Finding the biaxial strain in the (110) plane that gives Mg2NF (I4_1/amd) a chosen mean nearest-neighbour distance

At which biaxial strain in the (110) plane does the mean nearest-neighbour distance of Mg2NF (I4_1/amd) reach 2.1237 Å, within 0.0020 Å? Calculations with PBEsol in VASP 6.6.1 answer this. Only the settings -2, -1, 0, +1 and +2 % are available for runs.

At +1 %, the first run yields 2.1315 Å. It is known that stretching a crystal usually moves its atoms apart. As the value obtained so far is too high, the search moves to −1 %, and the result there is 2.1145 Å. Drawing a straight line through the two latest points puts the target at roughly +0.1 %. At 0 %, the nearest available setting, the result is 2.1228 Å. The target, 2.1237 Å, is reached within the tolerance, so the search ends.

The table below lists every run described above, in the order in which it was made.

| strain (%) | mean nearest-neighbour distance (Å) |
|---|---|
| 1 | 2.1315 |
| −1 | 2.1145 |
| 0 | 2.1228 |